### Finding a crystal with a given formation energy among crystals that contain zinc

For 12 crystals that contain zinc, the aim was to find one with a formation energy of -2.35 eV/atom, within 0.08 eV/atom. The formation energy was obtained one candidate at a time, with LDA in SIESTA 5.4.2.

From earlier calculations, the following values of mean nearest-neighbour distance are available for the candidates:

\begin{tabular}{lrr}
\hline
candidate & structure & mean nearest-neighbour distance (Å) \\
\hline
MgZnTe2 & P3m1 & 2.672 \\
Zn3CdTe2SeS & P3m1 & 2.493 \\
ZnCd2HgS4 & Pm & 2.411 \\
Mg3ZnPt3Sn & Pmm2 & 2.729 \\
ZnS & wurtzite & 2.312 \\
MgZnGe2O6 & R3 & 1.898 \\
ZnAl3GaCdO8 & R3m & 1.929 \\
MgZn2CdO4 & P3m1 & 1.971 \\
Zn2Cd4Te3S3 & C2 & 2.492 \\
Zn2Cd3Hg3Se8 & Cmm2 & 2.514 \\
MgZn2C3N6 & C2/m & 1.470 \\
Zn2SnPbSb2As2 & C2 & 2.542 \\
\hline
\end{tabular}

Among crystals that contain zinc, earlier results indicate that the formation energy is mostly higher where the mean nearest-neighbour distance is larger. This served as a guide in the search.

The search was started with ZnS, which gave -0.97 eV/atom.

To bring the result down, MgZnGe2O6 was taken next, as its mean nearest-neighbour distance of 1.898 Å is smaller. It gave -2.30 eV/atom.

With this value the target of -2.35 eV/atom is reached within the tolerance, and this crystal was taken as the answer after two runs.